### Search over pressure for a wanted elastic constant C44 of C (diamond)

At which pressure would the elastic constant C44 of C (diamond) come to 552.1 GPa, within 1.0 GPa? This was determined by PET-OMAD-S calculations in UPET 0.3.1. The workflow allowed runs at 0, 3, 6, 9 and 12 GPa and at no other settings.

A first calculation was made at 0 GPa. The result was 523.4 GPa. The first run sat at one end of the range of settings and fell short of the target. With settings left on one side only, 3 GPa was chosen next. It gave 530.6 GPa. The last two runs, joined by a straight line, pointed to about 12.0 GPa. At 12 GPa, the closest available setting, the result was 552.0 GPa. This value was accepted as within the tolerance, which ended the search.